At which share of Al replaced by Hf does the lattice parameter a of AlNi (CsCl type) reach 2.9010 Å, give or take 0.0050 Å? Calculations with HSE06 in the unnamed code can answer that. The possible settings are 0, 3.12, 6.25 and 12.5 %. Runs at other values are not an option.

To begin with, a run at 12.5 % gives 2.9143 Å. The opening run sat at one end of the range of settings, and its value was too high. With only one direction left to explore, we move to 3.12 %, which produces 2.8768 Å.

The last two runs, joined by a straight line, reach the target at roughly 9.2 %. So the next run is at 6.25 %, the nearest setting available, giving 2.8895 Å. No setting hits the target. The target of 2.9010 Å lies between the results for 6.25 % and 12.5 %, two neighbouring settings, yet neither comes within the tolerance. The closest is 6.25 %, at 2.8895 Å. A straight line between the two results would reach the target at about 9.1 %.